## Search among crystals of space group P1 that contain phosphorus for a given effective electron mass

Among 9 crystals of space group P1 that contain phosphorus, one is sought whose effective electron mass lies within 0.010 mₑ of 0.115 mₑ. The effective electron mass is obtained candidate by candidate from PBEsol calculations in VASP 6.6.1.

For each candidate, the band gap has already been calculated. The values are as follows.

| candidate | band gap (eV) |
|---|---|
| Zn4AsPH2O10 | 2.78 |
| Al4In6SbAs8P | 0.40 |
| AlGa7In4As6P6 | 0.31 |
| Ga5InAs2P4 | 0.90 |
| B3PC6N2 | 1.59 |
| Al3Ga3PN5 | 1.64 |
| AlGa3In8P12 | 0.84 |
| Al6Ga4In2As3P9 | 1.24 |
| Na6AsPSe4S4 | 0.98 |

Earlier results for crystals of space group P1 that contain phosphorus show that those with a larger band gap mostly have a larger effective electron mass. This guides the choice of candidate.

The first candidate is Al4In6SbAs8P, with an effective electron mass of 0.038 mₑ. The value lies below the target, so AlGa3In8P12, whose band gap of 0.84 eV is larger, is calculated next, giving 0.078 mₑ. The straight line through the two most recent results meets the target at a band gap of about 1.25 eV. Nearest of the rest is Al6Ga4In2As3P9, at 1.24 eV, with a result of 0.332 mₑ. From the last two results, a linear estimate suggests a band gap of about 0.90 eV. The remaining candidate nearest to this is Ga5InAs2P4 (0.90 eV), giving 0.109 mₑ. That result is within the tolerance, and this crystal is therefore the one sought.